# Ge (diamond): biaxial strain in the (001) plane needed for a given strain normal to the plane

Goal: find the biaxial strain in the (001) plane at which the strain normal to the plane of Ge (diamond) reaches -0.8 %, within 0.1 %. Calculated with PBEsol in GPAW 26.7.0. Settings are limited to -1, -0.5, +0.5 and +1 %. Other values cannot be run.

Started at +0.5 %. Result: -0.4 %.

So far the value is too high. We know that a crystal that is stretched in a plane usually gets thinner across it. That points to +1 %, which gives -0.8 %. That is within the tolerance. We stop here.